The task: find among 12 crystals of three elements one whose density is 1.8 g/cm³, within 0.3 g/cm³. I worked through the candidates one at a time with revPBE in Quantum ESPRESSO. The mean atomic mass is already known for all candidates, as listed here:

| candidate | structure | mean atomic mass (u) |
|---|---|---|
| ScMn4Al8 | I4/mmm | 36.97 |
| NbSiC | P4/nmm | 44.33 |
| Al5InN6 | R32 | 27.81 |
| TiSiO4 | I-4 | 23.32 |
| GaInAs2 | P-4m2 | 83.60 |
| WSi3C4 | P-43m | 39.52 |
| SrTiO3 | cubic perovskite | 36.70 |
| HfPdSn | half-Heusler | 134.54 |
| HfNbC2 | P4/mmm | 73.85 |
| Mg2SeS | P3m1 | 39.91 |
| ScAl2N3 | P3m1 | 23.49 |
| BaRh2P2 | I4/mmm | 81.02 |

Earlier results offer a useful hint for crystals of three elements. Those with a higher mean atomic mass mostly also have a higher density, so I chose with that in mind.

I began with ScMn4Al8 and got 4.3 g/cm³.

The value is too high, so the next candidate has a lower mean atomic mass: TiSiO4, at 23.32 u, giving 1.8 g/cm³.

That value is what I was looking for, so the search ends with this crystal.